**The minimum direct gap of crystals that contain phosphorus and selection of a candidate with the target value**

Which of 11 crystals that contain phosphorus has a minimum direct gap of 0.654 eV, within 0.100 eV, was determined by calculating the minimum direct gap of the candidates one by one with HSE06 in VASP 6.6.1. The structures used here were obtained from a preceding relaxation with PBE.

The table below summarizes the mean atomic mass of the candidates, which was known prior to the search.

```
candidate  structure  mean atomic mass (u)
Al4GaP5          R3m                  33.3
In3Sb2P        I-4m2                 103.2
Al3SbAsP        P3m1                  51.4
Al8As7P           Pm                  48.2
InPS3           Immm                  48.4
B3SbAsP         P3m1                  43.3
K2Sn2SbP        P3m1                  78.1
InBPN            R3m                  42.7
AlIn4P5          I-4                  64.1
GaBPN           P3m1                  31.4
Ga3SbAsP        P3m1                  72.8
```

For crystals that contain phosphorus, earlier results indicate that the minimum direct gap is mostly smaller when the mean atomic mass is higher. This relation was applied in selecting the candidates.

The first candidate was Al3SbAsP, for which a minimum direct gap of 1.296 eV was obtained. This result is too high, so a crystal with a higher mean atomic mass was chosen next: AlIn4P5, whose mean atomic mass is 64.1 u. It gave 1.722 eV. Contrary to expectation, the value obtained for AlIn4P5 lies further from the target, showing that the mean atomic mass alone does not govern the outcome. The search was continued. Since the value exceeded the target, K2Sn2SbP, with a higher mean atomic mass of 78.1 u, was calculated next, yielding 0.640 eV. Since this result lies within the tolerance, the search was concluded with this crystal.